The aim is the pressure at which the density of LaZn (CsCl type) comes to 7.5 g/cm³, within 0.1 g/cm³. The runs use LDA in Quantum ESPRESSO. Only the settings 0, 2, 4 and 6 GPa can be computed.

The first run, at 0 GPa, gives 7.0 g/cm³. The current value is too low, and pressure raises the density. This points to 2 GPa as the next setting. It gives 7.3 g/cm³. The linear estimate from the last two runs is about 3.3 GPa. The closest setting available is 4 GPa, which gives 7.5 g/cm³. This is within the tolerance, so the search ends.